Finding the right biaxial strain in the (0001) plane for a target density in HfSe2 (CdI2 type)

At which biaxial strain in the (0001) plane does the density of HfSe2 (CdI2 type) come to 8.168 g/cm³, within 0.010 g/cm³? I tried to answer this with LDA calculations in GPAW 26.7.0. The settings available to me were limited to -1.5, -1, -0.5 and 0 %.

The first calculation, at 0 %, comes out at 8.039 g/cm³. So far the value was too low. It is well established that stretching a crystal usually lowers its density, so the next setting to try was -0.5 %, and it gave 8.106 g/cm³.

A straight line through the last two runs reaches the target at about -0.96 %. The nearest setting available is -1 %, and it gives 8.170 g/cm³. That is close enough to the target of 8.168 g/cm³, so the search ends after three runs.